Which of 11 crystals that contain cadmium has a formation energy of −1.48 eV/atom, within 0.05 eV/atom? The formation energy is calculated for one candidate at a time with PBEsol in VASP 6.6.1. The following values of volume per atom come from earlier calculations on the candidates.

| candidate | structure | volume per atom (Å³) |
|---|---|---|
| Cd2SiSnAs4 | Ama2 | 25.94 |
| Zn3CdO4 | Cm | 12.87 |
| MgBeCd2Te4 | P3m1 | 30.94 |
| ZnCd3TeSe3 | Amm2 | 28.11 |
| SrCaCd4Bi4 | P2/m | 30.70 |
| CdNi2O4 | I4_1/a | 10.82 |
| MgCdHgS3 | P3m1 | 24.25 |
| In2CdGeO6 | R3 | 12.05 |
| Mg2CdGe3O6 | Cm | 14.00 |
| AlCdCuO3 | P3m1 | 10.50 |
| MgZn8CdSe10 | P3m1 | 23.32 |

Among crystals that contain cadmium, a larger volume per atom has mostly gone with a higher formation energy in earlier results, and the search uses this as a guide.

First, MgCdHgS3 is calculated. Its formation energy is −0.73 eV/atom. Too high, so Zn3CdO4 is tried next, with a smaller volume per atom of 12.87 Å³. Its result is −1.34 eV/atom. To bring the value down, a crystal with a smaller volume per atom is chosen: CdNi2O4, at 10.82 Å³. It gives −0.91 eV/atom. The result for CdNi2O4 does not follow the rule of thumb and lies further from the target. Other factors besides the volume per atom play a part, and the search goes on. Since the value is too high, the search turns to a smaller volume per atom, choosing AlCdCuO3 (10.50 Å³). It gives −1.49 eV/atom. With this result the target is met, and the search among the crystals is complete.